### Finding the share of In replaced by Al that gives In6As5P (Pm) its wanted formation energy

This search targets a formation energy of -0.6127 eV/atom, within 0.0100 eV/atom, for In6As5P (Pm). The variable is the share of In replaced by Al, and PET-MAD-S 1.6 calculations in UPET supply each value. We restrict the runs to 0, 16.7, 66.7, 83.3 and 100 %, and no intermediate settings are computed.

The search starts at 66.7 %, where the result is -0.5330 eV/atom. The first value is too high, but the way down is not yet clear. A run at 16.7 % gives -0.4071 eV/atom. A linear estimate places the target at about 98 %. Taking the nearest available setting, 100 %, we obtain -0.6321 eV/atom. The results at 66.7 % and 100 % fall on either side of the target. A run at 83.3 %, in between, gives -0.5771 eV/atom. The neighbouring settings 83.3 % and 100 % give results on either side of -0.6127 eV/atom, but neither falls within the tolerance. The closer of the two is 100 %, with -0.6321 eV/atom. A straight line between the two results reaches the target at about 94 %.